Search over the pressure for a target elastic constant C33 in Re (hcp)

The target is an elastic constant C33 of 726.1 GPa ± 3.0 GPa for Re (hcp). The pressure is varied and each setting is evaluated with PBEsol in VASP. Calculations are available only at the following settings: 0, 2, 4 and 8 GPa.

The first setting, 0 GPa, yields 713.2 GPa. With the first result, obtained at the end of the range, lying below the target, the remaining candidates all lie on one side. 2 GPa follows and yields 727.1 GPa. The target of 726.1 GPa is thus reached within tolerance after two runs. An interpolated value of about 1.86 GPa corresponds to exactly 726.1 GPa.